# Finding the biaxial strain in the (0001) plane that sets the minimum direct gap of AlGaIn2O6 (R3)

We look for the biaxial strain in the (0001) plane at which AlGaIn2O6 (R3) has a minimum direct gap of 2.28 eV, within 0.01 eV. The runs use PBEsol in VASP 6.6.1. Calculations exist for -4.5, -3, -1.5 and 0 % and for no other settings.

First run: 0 %, giving 2.15 eV.

After a first run at the end of the range that came out too low, only one direction is left. -3 % gives 2.37 eV.

A linear estimate from the last two runs points to about -1.8 %. We run the nearest setting, -1.5 %, and get 2.28 eV.

This is within the tolerance, so the search ends.